### Exercise: screening crystals of the NiAs type for a chosen linear thermal expansion coefficient at 300 K

Using PBEsol in VASP, I calculate the linear thermal expansion coefficient at 300 K of 12 crystals of the NiAs type one by one until one comes to 9.8 ×10⁻⁶/K, within 0.3 ×10⁻⁶/K. Here is the Debye temperature of each candidate, as known from previous calculations.

```
candidate  elastic Debye temperature (K)
TiO                                  874
PtSb                                 205
AlAg                                 279
CoSb                                 376
NiSb                                 328
PtPb                                 182
CdSe                                 164
VAs                                  481
PtBi                                 177
RhTe                                 253
BaO                                  267
PdSb                                 238
```

Among crystals of the NiAs type, earlier results show that a higher Debye temperature mostly comes with a smaller linear thermal expansion coefficient at 300 K. So I use the Debye temperature to decide which candidate to try.

For PtPb, the first candidate, I get a linear thermal expansion coefficient at 300 K of 12.6 ×10⁻⁶/K. Since the value is too high, I move to NiSb, whose Debye temperature is higher at 328 K. The result is 12.0 ×10⁻⁶/K. A straight line through the last two results puts the target at a Debye temperature of about 863 K. Of the candidates left, TiO comes nearest (874 K), and it gives 9.9 ×10⁻⁶/K. That fits 9.8 ×10⁻⁶/K within the tolerance, and the search ends after three runs.